For AgBiO2 (R-3m), we look for the biaxial strain in the (0001) plane at which the density comes to 7.92 g/cm³, within 0.01 g/cm³. Each run is a calculation with PET-MAD-S 1.6+D3(BJ) in UPET. Calculations are available only at the following settings: 0, +0.5, +1 and +1.5 %.

We start at 0 % and obtain 7.97 g/cm³. The value so far is too high. Since stretching a crystal usually lowers its density, the next setting should lie on the side this indicates, so we try +0.5 %. It gives 7.92 g/cm³. The search therefore ends after two runs, since the result is within the tolerance.